The aim is to find the biaxial strain in the (11-20) plane at which the volume per atom of CdSe (wurtzite) reaches 27.891 Å³, to within 0.020 Å³. This is answered with PBEsol calculations in Quantum ESPRESSO 7.5. The set of permitted settings is limited to -1.5, -1, -0.5 and 0 %, and any run must use one of these.

A first calculation at 0 % returns 28.145 Å³.

The value so far is too high. Since stretching a crystal usually gives it more volume, the next setting lies on the side this indicates, and -1 % gives 27.903 Å³.

The search therefore stops at -1 %, where the value of 27.903 Å³ meets the target of 27.891 Å³. In all, two runs were needed.